# Matching a desired Debye temperature among crystals of space group P6_3mc

Among 15 crystals of space group P6_3mc, the search looks for one whose Debye temperature comes to 455.19 K, give or take 20.00 K, calculating candidates one by one with SevenNet-l3i5 in SevenNet.

For every candidate, the volume per atom is known from previous calculations, as the following table shows.

```
candidate,volume per atom (Å³)
Sr2Li2AlSn,28.3
SiSnC2,13.2
MgO,12.3
CdO,17.1
HfSiC2,13.6
Ga2InP3,22.7
B4P3N,10.3
TiSiC2,11.9
Mg2Hf3O8,12.6
ZrSiC2,13.9
Ga2InN3,13.2
ZnO,12.4
LaAuPb,27.8
Hg2SeS,29.0
CaCdGeP2,23.9
```

The choice is guided by a trend seen in earlier results for crystals of space group P6_3mc: those with a larger volume per atom mostly have a lower Debye temperature.

First in line is CaCdGeP2, with a calculated Debye temperature of 216.57 K.

Since the value is below the target, the search moves to a crystal with a smaller volume per atom, namely CdO (17.1 Å³), which gives 234.56 K.

That is too low, so the next candidate should have a smaller volume per atom: B4P3N, with 10.3 Å³. It gives 966.49 K.

Joining the last two results with a straight line points to a volume per atom of about 15.1 Å³. Among those still untried, ZrSiC2 (13.9 Å³) is nearest, and its result is 450.21 K.

This result is close enough to the target of 455.19 K, which makes this crystal the one sought.